### Reaching a chosen density in Sc2GaInO6 (P-6m2) by adjusting the pressure

At which pressure does Sc2GaInO6 (P-6m2) attain a density of 4.97 g/cm³, within 0.01 g/cm³? SevenNet-l3i5 calculations in SevenNet address this. We considered exclusively the values 0, 1.5, 3 and 6 GPa.

A first calculation at 3 GPa returns 5.06 g/cm³.
The value so far is too high. Since pressure raises the density, the next run uses 1.5 GPa and gives 5.01 g/cm³.
A straight line through the last two runs reaches the target near 0.3 GPa. The nearest available setting, 0 GPa, gives 4.97 g/cm³.
This value is within the tolerance, and the search stops here after three runs.